The pressure at which the lattice parameter a of ZnS (zinc blende) attains 5.3107 Å, to within 0.0070 Å, is to be determined. For this purpose, calculations are carried out with PBE using VASP. The settings open to calculation are restricted to 0, 1.5, 3 and 6 GPa.

The starting point is 1.5 GPa, for which 5.4079 Å is found.

Because the current result is too high and pressure usually shortens the lattice parameters, the search proceeds to 6 GPa. The value found there is 5.3140 Å. The target of 5.3107 Å is reached at 6 GPa, where 5.3140 Å is found, and the search is concluded after two runs.